# Search among crystals that contain tungsten for a target density of states near the Fermi level

This page records a search among 14 crystals that contain tungsten for a density of states near the Fermi level of 0.24 states/eV per atom, within 0.02 states/eV per atom. Each candidate is calculated in turn with PW91 in GPAW. Prior to these calculations, the structures were relaxed with PBEsol. The mean atomic mass is already known for each candidate and is listed below.

| candidate | structure | mean atomic mass (u) |
|---|---|---|
| Ba2CuWO6 | Fm-3m | 61.80 |
| Ti2WSi6 | C2/m | 49.79 |
| MnWO4 | Cmmm | 50.46 |
| NbW2Si6 | C222 | 69.90 |
| TaRu2W | Pmmm | 141.73 |
| WMoSi4 | P4/mmm | 65.36 |
| W3Mo4 | R3m | 133.62 |
| WAs | I4_1md | 129.38 |
| WMo | Cmme | 139.90 |
| HfWN2 | P3m1 | 97.59 |
| TaCo4Ir2W | Amm2 | 123.12 |
| MnW | Cmmm | 119.39 |
| VWC2 | Pmm2 | 64.70 |
| WMoC | Pmn2_1 | 97.27 |

Among crystals that contain tungsten, a higher mean atomic mass has mostly been found together with a higher density of states near the Fermi level in earlier results. The choice of the next candidate was guided by this.

For WMoSi4, the first candidate, a density of states near the Fermi level of 0.09 states/eV per atom is calculated. With the result below the target, WMoC is calculated next, as its mean atomic mass of 97.27 u is higher. This yields 0.54 states/eV per atom. Following a straight line through the last two results, a mean atomic mass of about 76.00 u should fit. NbW2Si6, with 69.90 u, is the nearest remaining and gives 0.25 states/eV per atom. The target of 0.24 states/eV per atom is met within the tolerance, so this crystal is the one that was looked for.